We want the biaxial strain in its plane at which WTe2 (single layer) has a minimum direct gap of 0.909 eV. A tolerance of 0.020 eV is allowed. The runs use PBEsol in GPAW. Only 0, +1, +2 and +3 % can be used as settings.

At 0 %, the first run gives 1.225 eV. The first run used the setting at one end of the range, and its value came out too high. Only settings on one side remain, so +1 % is next. It gives 1.109 eV. The linear estimate from the last two runs is about +2.7 %. We take +3 %, the closest available setting. The result is 0.909 eV. This meets the target of 0.909 eV. The search took three runs.